**Matching a target band gap among crystals that contain bromine**

The search looked for a band gap of 1.761 eV, within 0.100 eV, among 11 crystals that contain bromine. Each candidate was calculated in turn in GPAW at the HSE06@PBE level. Structural relaxation had been done beforehand with PBE+D3(BJ).

For all candidates, the mean atomic mass was known beforehand:

| candidate | mean atomic mass (u) |
|---|---|
| In2SbBr (Cm) | 107.83 |
| LiBiBr4 (C2/m) | 89.26 |
| SrPbAsBr (Pmm2) | 112.41 |
| Br2Cl3F3 (Cm) | 40.39 |
| TaBiBr8 (P2/m) | 102.92 |
| SbBr3 (C2/m) | 90.37 |
| ZrBr2Cl2 (P-1) | 64.39 |
| MgBr2 (R-3m) | 61.37 |
| Ga2PBr (R3m) | 62.58 |
| SbSeBr (Pnma) | 93.55 |
| Re3Te2Se2Br (P-1) | 131.46 |

The search was guided by a trend seen earlier for crystals that contain bromine: where the mean atomic mass was higher, the band gap was mostly smaller.

1. The calculation for SrPbAsBr, the starting candidate, gave 0.772 eV.
2. The value lay below the target, so SbSeBr, with a lower mean atomic mass (93.55 u), followed. It gave 1.746 eV.

This was the crystal sought, and the search ended after two runs.